How I found the thickness of a film with (11-20) faces for a chosen mean nearest-neighbour distance in MgZr (R-3m)

To find the thickness of a film with (11-20) faces that brings the mean nearest-neighbour distance of MgZr (R-3m) to 2.947 Å (within 0.002 Å), I ran a series of PBEsol calculations in VASP. For this I'm restricted to runs at 6.1, 7.6, 9.1 and 10.6 Å.

I started at 6.1 Å and got 2.911 Å. A run at one limit of the range gave a value that is too low. The search can only move inward from there. Next comes 7.6 Å, with a result of 2.931 Å. The last step helped but wasn't enough, so I went further to 9.1 Å, which comes out at 2.947 Å. That meets the target within the tolerance, after three runs.